**Selecting among crystals of space group P4_2/mnm by their density**

Our target is a density of 5.98 g/cm³, within 0.20 g/cm³, among 13 crystals of space group P4_2/mnm. Candidates are calculated one at a time with PET-OMat-S in UPET 0.3.1. The table below gives the mean atomic mass of each candidate, which is known beforehand.

```
candidate  mean atomic mass (u)
VO2                       27.65
MoO2                      42.65
BeO                       12.51
In3Fe                    100.08
MgSb2O6                   40.42
FeF2                      31.28
Ta2CuO6                   57.94
AlP                       28.98
ZnBi2O6                   64.37
CdO                       64.20
GaN                       41.87
CoGe3                     69.21
Nb2ZnSe6                  80.56
```

Earlier results for crystals of space group P4_2/mnm show that those with a higher mean atomic mass mostly have a higher density, and we use this to guide the choice among them.

Calculating BeO first, we find a density of 2.83 g/cm³. This is too low, so we turn to a crystal with a higher mean atomic mass: Ta2CuO6, whose mean atomic mass is 57.94 u. It gives 8.16 g/cm³. From a linear estimate based on the last two results, the target corresponds to a mean atomic mass near 39.36 u. The closest remaining candidate is MgSb2O6 (40.42 u), which yields 5.75 g/cm³. A linear estimate from the two latest results points to a mean atomic mass around 42.09 u, and GaN (41.87 u) is the nearest candidate still left. It gives 5.65 g/cm³. Contrary to the rule of thumb, GaN takes us further from the target. The mean atomic mass evidently does not decide everything, and the search goes on. Since the value is too low, the next candidate should have a higher mean atomic mass. We chose MoO2, with 42.65 u, and found 5.91 g/cm³. This meets the target of 5.98 g/cm³ within the tolerance, so the search ends with this crystal.